Screening crystals of space group P1 that contain nitrogen for a target effective hole mass

Sequential PBEsol calculations in the unnamed code are used to identify, among 10 crystals of space group P1 that contain nitrogen, a crystal with an effective hole mass of 0.555 mₑ within 0.050 mₑ.

For each candidate, the band gap is available from earlier calculations and is given in the table below.

```
candidate     band gap (eV)
Mg3ZnSi4N8            3.691
MgZn3Si4N8            3.425
B3P2C6N               1.462
AlGa3In2N6            1.321
Al3GaIn2N6            1.960
Mg4SiGeSn2N8          2.038
Zr2HfSi3N8            2.504
ZrHf2Si3N8            2.597
B3PC6N2               1.599
YSc2In2N5             1.397
```

Earlier results for crystals of space group P1 that contain nitrogen show that a larger band gap mostly accompanies a larger effective hole mass. This trend guides the choice of candidates.

Initial candidate: B3P2C6N, with 0.374 mₑ. The last value lies below the target. Moving to a larger band gap, Al3GaIn2N6 (1.960 eV) is calculated, and 0.530 mₑ is obtained. With this result, the crystal matching the target of 0.555 mₑ is found.